Which of the 12 crystals that contain oxygen has an elastic constant C11 within 9.0 GPa of 278.3 GPa? I calculated the candidates in turn with MACE-MPA-0, using MACE.

For each candidate, the formation energy from earlier calculations is as follows.

```json
[
  {"candidate": "KNa2AuO2", "structure": "I4mm", "formation energy (eV/atom)": -1.1547},
  {"candidate": "SmTiSO2", "structure": "P4/mmm", "formation energy (eV/atom)": -2.5226},
  {"candidate": "Al2GaInO6", "structure": "P-3m1", "formation energy (eV/atom)": -2.4694},
  {"candidate": "YCd4SbS2O2", "structure": "P4/mmm", "formation energy (eV/atom)": -0.8463},
  {"candidate": "Li4CS6O", "structure": "P31m", "formation energy (eV/atom)": -0.4713},
  {"candidate": "Na2TeO3", "structure": "P-3", "formation energy (eV/atom)": -1.6113},
  {"candidate": "Lu2Si2O7", "structure": "Fd-3m", "formation energy (eV/atom)": -3.3122},
  {"candidate": "As2SeO2", "structure": "I4/mmm", "formation energy (eV/atom)": -0.5458},
  {"candidate": "ZrTi2Pb3O9", "structure": "P-3m1", "formation energy (eV/atom)": -2.4756},
  {"candidate": "BaNaCeAsO6", "structure": "F-43m", "formation energy (eV/atom)": -2.4578},
  {"candidate": "MgCd4O5", "structure": "R-3m", "formation energy (eV/atom)": -1.4586},
  {"candidate": "Ba2TaIrO6", "structure": "P4/mmm", "formation energy (eV/atom)": -2.4430}
]
```

The choice of the next candidate is guided by earlier results for crystals that contain oxygen, in which a higher formation energy mostly coincided with a lower elastic constant C11.

Starting with YCd4SbS2O2, the result is 93.9 GPa. The value is too low. Moving to a lower formation energy, the next candidate was Ba2TaIrO6, with −2.4430 eV/atom, and it gave 257.3 GPa. A linear estimate from the last two results points to a formation energy near −2.6482 eV/atom. The closest remaining candidate is SmTiSO2, at −2.5226 eV/atom, which gives 283.1 GPa. This is the crystal in question, and the search ends after three runs.